The search covers 17 films that contain aluminium, with an ionisation energy of 6.8 eV, within 0.1 eV, as the aim. One candidate at a time is calculated with PBE+D3 in VASP. The calculations start from structures relaxed earlier with PBEsol.

Earlier calculations give the band gap of each candidate, as listed in the table below.

\begin{tabular}{lrrr}
\hline
candidate & crystal structure & film & band gap (eV) \\
\hline
Al2O3(100) & C2/m & 22.9 Å & 4.3 \\
Al4GaAs5(100) & I-4 & 9.0 Å & 0.6 \\
AlGaBP3(010) & Imm2 & 7.2 Å & 0.2 \\
AlIn4As3P2(100) & I-4m2 & 8.4 Å & 1.2 \\
AlGaPN(11-20) & P3m1 & 8.7 Å & 0.8 \\
AlGaInSb3(100) & Imm2 & 8.9 Å & 0.6 \\
AlInS3(11-20) & R3c & 12.6 Å & 1.1 \\
AlAgS2(11-20) & P3m1 & 15.7 Å & 1.6 \\
AlN(11-20) & wurtzite & 9.3 Å & 3.0 \\
GaAlN2(11-20) & P3m1 & 6.3 Å & 2.3 \\
GaAlAs2(11-20) & R3m & 12.1 Å & 0.9 \\
Al2B2PN3(010) & Cm & 6.7 Å & 1.7 \\
AlIn2Sb2As(11-20) & P3m1 & 8.9 Å & 0.9 \\
Al3As2P(11-20) & P3m1 & 5.9 Å & 0.3 \\
Al2B3P5(010) & Cm & 6.8 Å & 0.7 \\
AlGa2Sb3(010) & Imm2 & 19.5 Å & 0.5 \\
AlBP2(11-20) & R3m & 3.5 Å & 1.6 \\
\hline
\end{tabular}

For films that contain aluminium, earlier results show that a larger band gap mostly goes with a higher ionisation energy, and this guides the choice. The search starts with Al2B2PN3(010), which gives 4.9 eV. This result is too low, so a crystal with a larger band gap is taken next: Al2O3(100), with a band gap of 4.3 eV. It gives 6.8 eV. The result meets the target of 6.8 eV within the tolerance, so this is the crystal sought.